For Sc2AlGa (Cmmm), the biaxial strain in the (100) plane is sought at which the volume per atom equals 18.802 Å³ within a tolerance of 0.030 Å³. The calculations are done with PET-OMAD-S in UPET 0.3.1. A run may be performed at each of the settings 0, +0.8, +1.6 and +2.4 %, but at no other setting.

At 0 %, the first calculation yields 18.463 Å³. The result so far is too low, and since stretching a crystal usually gives it more volume, the setting +0.8 % is the appropriate next step. It gives 18.631 Å³. The straight line through the two most recent results meets the target at roughly +1.61 %. At +1.6 %, the nearest setting available, the result is 18.802 Å³. The target is thus met within the tolerance, and the search concludes after three runs.